The aim of this search is the strain along [100] under uniaxial stress that brings the volume per atom of Zn4Hg4Se3S5 (Cm) to 23.76 Å³ within 0.01 Å³. All runs use Stillinger-Weber in LAMMPS 22 Jul 2025. I can only run calculations at the following settings: 0, +1, +2 and +3 %.

My first calculation was at 0 %. The result is 23.53 Å³.

The value so far was too low. Since stretching a crystal usually gives it more volume, I moved to +1 %, on the side this points to, and obtained 23.61 Å³.

Drawing a straight line through the last two results, I estimate the target at roughly +2.9 %. I ran the closest available setting, +3 %, and got 23.76 Å³.

This result lies within the tolerance, and I ended the search at this point.